Among 11 crystals that contain silicon, one was sought whose minimum direct gap came to 1.343 eV, to within 0.100 eV. The candidates were calculated one by one with PW91, using Quantum ESPRESSO. The atomic positions and cells had been relaxed with PBEsol before the present calculations were made.

Already known for all candidates was the mean atomic mass, as shown in the following table.

```
candidate     structure  mean atomic mass (u)
TiSi2O6            C222                    22
SiGe5              P3m1                    65
Ti2Pt2SiGe          R3m                    98
Si3Ge2             C2/m                    46
Si3N4            P6_3/m                    20
Si2CN4             Aea2                    18
SiGeO4             Cmmm                    27
SiC                 R3m                    20
SiGe        zinc blende                    50
ZrSi2SnO8          Immm                    33
HfSiC2             P3m1                    58
```

In choosing among the candidates, use was made of earlier results for crystals that contain silicon: those with a higher mean atomic mass had mostly shown a smaller minimum direct gap.

1. A first calculation, for SiGe5, gave a minimum direct gap of 0.244 eV.
2. As the value was below the target, Si3Ge2 was calculated next, having a lower mean atomic mass, 46 u. It gave 0.834 eV.
3. The result fell short of the target, and a candidate with a lower mean atomic mass was chosen, ZrSi2SnO8 at 33 u. This gave 2.481 eV.

At this stage the search was ended, having found no crystal that met the requirement. The guiding rule, applied to the results so far, called for a mean atomic mass between 33 u and 46 u. The untried candidates were examined and none lay within those bounds. Si3Ge2 had given the nearest result, with 0.834 eV.